The strain along [0001] under uniaxial stress at which Cd (hcp) reaches a target basal-plane phonon-limited resistivity at 300 K

To find the strain along [0001] under uniaxial stress giving Cd (hcp) a basal-plane phonon-limited resistivity at 300 K of 10.0 μΩ cm (tolerance 0.2 μΩ cm), a series of PBEsol calculations was carried out in the unnamed plane-wave code. Runs can be carried out at -0.8, 0, +0.8 and +1.6 %, and nowhere in between.

Starting at 0 %, the result is 9.0 μΩ cm.

This is too low, and a single run does not show which way to move, so a second run is made at +1.6 %. It gives 11.4 μΩ cm.

A straight line through the last two runs reaches the target at about +0.67 %. The nearest available setting is +0.8 %, which gives 10.0 μΩ cm.

That is close enough to the target of 10.0 μΩ cm, and the search stops after three runs.

For reference, the runs are summarised here in the sequence in which they were made.

```
strain (%)	basal-plane phonon-limited resistivity at 300 K (μΩ cm)
0	9.0
1.6	11.4
0.8	10.0
```